Among 11 crystals that contain hafnium, the task is to find one with an effective electron mass of 0.51 mₑ, within 0.01 mₑ. The effective electron mass is calculated with PBEsol in VASP 6.6.1, one candidate at a time. The crystal structures had been relaxed with PBE before these calculations were run.

Earlier calculations give the band gap of each candidate, as listed below.

<table>
<tr><th>candidate</th><th>structure</th><th>band gap (eV)</th></tr>
<tr><td>Zr3HfO8</td><td>P-4m2</td><td>4.0</td></tr>
<tr><td>HfSi2SnO8</td><td>I-4m2</td><td>2.5</td></tr>
<tr><td>HfSiGeSnO8</td><td>P-1</td><td>1.9</td></tr>
<tr><td>HfZn2SnN4</td><td>Pc</td><td>1.2</td></tr>
<tr><td>Hf2Si3GeN8</td><td>Cm</td><td>1.9</td></tr>
<tr><td>Hf2GeO6</td><td>C2</td><td>4.3</td></tr>
<tr><td>Ba2SrHf3O9</td><td>P4/mmm</td><td>3.5</td></tr>
<tr><td>SrHfAl2O6</td><td>R32</td><td>3.6</td></tr>
<tr><td>MgHf2O5</td><td>Cmcm</td><td>4.7</td></tr>
<tr><td>Lu4HfSe4O4</td><td>C2/m</td><td>0.8</td></tr>
<tr><td>Ba2Hf2S3O3</td><td>Fmmm</td><td>0.8</td></tr>
</table>

Earlier results for crystals that contain hafnium show that those with a larger band gap mostly have a larger effective electron mass. This guides the choice of candidates.

The search begins with Lu4HfSe4O4. Its effective electron mass is 0.30 mₑ.

That is too low. A candidate with a larger band gap is needed, so HfSi2SnO8 (2.5 eV) comes next and gives 0.40 mₑ.

A linear estimate puts the target at a band gap of about 4.4 eV. Of the remaining crystals, Hf2GeO6 comes closest with 4.3 eV, and its calculation gives 0.63 mₑ.

From the last two results, a straight line reaches the target at a band gap of roughly 3.4 eV. The remaining candidate closest to this is Ba2SrHf3O9, at 3.5 eV, and it gives 0.47 mₑ.

A straight line through the last two results puts the target at a band gap of about 3.7 eV. Of the candidates left, SrHfAl2O6 comes nearest, at 3.6 eV, and it gives 0.60 mₑ.

After five runs, the search ends without a match. The results so far, together with the rule that guided the search, place the wanted crystal at a band gap between 3.5 eV and 3.6 eV. None of the remaining candidates falls in that range. The closest result was that of Ba2SrHf3O9, at 0.47 mₑ.